This part of the data set records a search for the biaxial strain in the (110) plane that brings the minimum optical phonon frequency of Si (diamond) to 433 cm⁻¹, to within 1 cm⁻¹, using calculations with SevenNet-l3i5 in SevenNet 0.13.0. Runs can be carried out at -1.6, -0.8, +0.8 and +1.6 % and at no other settings.

A first calculation at −0.8 % returns 430 cm⁻¹. The result is too low, but one run cannot show which way the setting should change, so the next calculation is done at +0.8 %. It gives 422 cm⁻¹.

From a straight line through the previous two points, the target should lie at about −1.40 %. The run at −1.6 %, the closest setting available, returns 433 cm⁻¹. The result falls within the tolerance around the target 433 cm⁻¹, which ended the search after three runs.